At which thickness of a film with (11-20) faces does the ionisation energy of GeSe (R3m) come to 4.834 eV, within 0.001 eV? Calculations with PBEsol, carried out in GPAW, are used to answer this. Calculations can be carried out only at the following settings: 3.9, 7.8, 11.7 and 15.7 Å.

A first run is made at 7.8 Å. It gives 4.837 eV. This exceeds the target. To learn which way to go, a second run is made at 15.7 Å, which gives 4.788 eV. As the target lies between the results at 7.8 Å and 15.7 Å, a setting between them, 11.7 Å, is tried next. It gives 4.834 eV. The result agrees with the target of 4.834 eV within the tolerance, so the search is complete after three runs.